Our goal is a crystal with a formation energy of -0.44 eV/atom, allowing 0.08 eV/atom either way. There are 9 crystals of space group C2 to choose from, and each calculation, done with PBEsol in VASP 6.6.1, covers one of them. The table below lists the mean nearest-neighbour distance of each candidate, known from earlier calculations.

```
candidate    mean nearest-neighbour distance (Å)
ZnHgSiSe2S2                                2.285
Al3InHg2Se8                                2.458
Co4Rh3Ru5                                  2.526
Zr2HfTiS2O6                                2.020
AlGa2In3P6                                 2.417
Hf2Si3Ge                                   2.639
B3SbO6                                     1.437
ZrHf5S2                                    2.426
SiGeSn2O8                                  1.741
```

Earlier results for crystals of space group C2 show that those with a larger mean nearest-neighbour distance mostly have a higher formation energy. We use this to guide the choice.

1. We start with B3SbO6, which gives -2.23 eV/atom.
2. Since the result is too low, ZnHgSiSe2S2 comes next. Its mean nearest-neighbour distance of 2.285 Å is larger. The calculation gives -0.47 eV/atom.

The result is close enough, so the search can stop here with this crystal.